**Finding the pressure that gives LaAlO3 (cubic perovskite) a chosen density**

Using LDA in Quantum ESPRESSO, we look for the pressure at which LaAlO3 (cubic perovskite) has a density of 7.102 g/cm³, give or take 0.020 g/cm³. In this workflow the setting can take the values 0, 3, 6, 9 and 12 GPa and nothing in between.

The first run, at 9 GPa, gives 7.021 g/cm³. The next run uses 12 GPa. It was chosen because the value so far is too low and because pressure raises the density. The result is 7.100 g/cm³. With that, the target is reached within the tolerance and the workflow stops.